# Among crystals that contain magnesium, one crystal with the wanted minimum direct gap

Which of 10 crystals that contain magnesium has a minimum direct gap of 3.83 eV, within 0.08 eV? The minimum direct gap is calculated with HSE06@PBE in GPAW, one candidate at a time. The crystal structures had been relaxed beforehand with a different method, PBE. Known values of the mean atomic mass for the candidates are as follows.

```
candidate       structure  mean atomic mass (u)
MgZn2CdO4            Amm2                  41.4
KLaMgMoO6           F-43m                  39.4
MgZnO2               Pmmn                  30.4
MgZn2Te3             P3m1                  89.6
Mg2Zn2TeSe3          Fmm2                  68.0
Ba2Li2Mg2O5         P-3m1                  37.9
LiMgN        half-Heusler                  15.1
Mg2Cd3TeSe4            Cm                  82.9
MgO                P6_3mc                  20.2
Mg2ZnSi3N6             Cm                  23.5
```

Among crystals that contain magnesium, a higher mean atomic mass has in earlier results mostly gone with a smaller minimum direct gap. The search makes use of this.

Starting with Ba2Li2Mg2O5, the result is 3.56 eV. As the value is below the target, MgZnO2 is tried next, having a lower mean atomic mass (30.4 u). It yields 3.79 eV. With the target at 3.83 eV, this result is close enough, and the search concludes with this crystal.